## Finding the biaxial strain in the plane normal to [111] that gives C (diamond) a target pressure

We determine, through calculations with r2SCAN in the unnamed plane-wave code, the biaxial strain in the plane normal to [111] at which the pressure of C (diamond) equals 19.2 GPa within 1.0 GPa. Runs were possible at -2.5, -2.08, -1.67, -1.25, -0.83 and −0.42 % and at no other settings, which limits the question to these points.

A first calculation at −0.83 % gives 7.4 GPa. The value so far was too low. Because stretching a crystal lowers the pressure in it, the next run used −2.08 %, which gave 19.6 GPa. That is close enough to the target of 19.2 GPa, and the search is complete after two runs.